At what biaxial strain in the (0001) plane does the density of HfMoCN (P3m1) reach 11.07 g/cm³, within 0.03 g/cm³? Calculations with MACE-MPA-0 in MACE 0.3.16 answer the question. Runs were possible at a fixed set of values, namely -3.6, -2.4, -1.2 and 0 %.

At -2.4 %, the first calculation yields 11.24 g/cm³. The result is too high. Basic physics says that stretching a crystal usually lowers its density. This makes 0 % the sensible next setting. It returns 10.88 g/cm³. A straight line through the last two runs reaches the target at about -1.3 %. The nearest available setting is -1.2 %, which gives 11.06 g/cm³. That counts as a match for 11.07 g/cm³. The search stops after three runs.